The biaxial strain in the (001) plane required for a chosen Fermi velocity in NiB (Cmcm)

The Fermi velocity of NiB (Cmcm) depends on the biaxial strain in the (001) plane. We seek the setting that gives 4.42 ×10⁵ m/s, within 0.01 ×10⁵ m/s, using calculations with rev-vdW-DF2 in VASP. The search is restricted to the settings at which runs can be performed, namely 0, +1, +2 and +3 %.

The first run, at +1 %, gives 4.36 ×10⁵ m/s. This is too low. With a single run the direction is not yet known, so a second run is made at +2 %. It gives 4.28 ×10⁵ m/s. From a linear estimate based on the last two runs, the target should be reached at about +0.3 %. The run at 0 %, the nearest possible setting, gives 4.43 ×10⁵ m/s. This agrees with the target within the tolerance, and the search concludes.